The volume per atom of FeNi2Pt (P2/m) should come to 12.04 Å³, within 0.01 Å³. The question is which biaxial strain in the (010) plane achieves this. Runs with PBEsol in VASP are used to find out. Settings are fixed in advance. They are 0, +0.75, +1.5 and +2.25 %, and runs are possible at these only.

The first run is at 0 %. It gives 11.98 Å³. So far the result is too low. Since stretching a crystal usually gives it more volume, the search moves to +0.75 %. That run gives 12.04 Å³. This lies within the tolerance. The search took two runs.